### The biaxial strain in the (001) plane at which ZnS (zinc blende) attains a specified maximum zone-centre phonon frequency without LO shift

The aim is to find the biaxial strain in the (001) plane at which ZnS (zinc blende) attains a maximum zone-centre phonon frequency without LO shift of 286.01 cm⁻¹ (tolerance 1.00 cm⁻¹). Calculations with PBE in GPAW 26.7.0 are used to answer this. Only the settings -3.6, -2.4, -1.2 and 0 % are accessible to the calculations.

A first calculation is made at 0 %, with the result 264.30 cm⁻¹. An extreme setting was used for the first run, and the resulting value fell short of the target. The remaining settings all lie on one side of it. Of these, -1.2 % came next and gave 271.14 cm⁻¹.

The straight line through the previous two results meets the target at about -3.8 %. Taking the nearest available setting, -3.6 %, the value obtained is 285.45 cm⁻¹. This meets the target within the tolerance. The search concludes after three runs.